The aim is to determine the biaxial strain in the (001) plane for which CoSi2 (fluorite) attains a mean nearest-neighbour distance of 2.334 Å, within a tolerance of 0.001 Å. The calculations are carried out in MACE with MACE-MPA-0. Calculations are available only at the following settings: -1, -0.5, 0, +0.5 and +1 %.

A first calculation at 0 % returns 2.329 Å. So far the result is too low. It is known that stretching a crystal usually moves its atoms apart. The search therefore moves to +0.5 %, which yields 2.331 Å. The straight line defined by the last two runs meets the target at approximately +1.25 %. The next run is therefore made at +1 %, the nearest available setting, giving 2.334 Å. This value meets the target of 2.334 Å within the tolerance, which concludes the search.

Each of the preceding runs appears below, listed in the order of calculation.

| strain (%) | mean nearest-neighbour distance (Å) |
|---|---|
| 0 | 2.329 |
| 0.5 | 2.331 |
| 1 | 2.334 |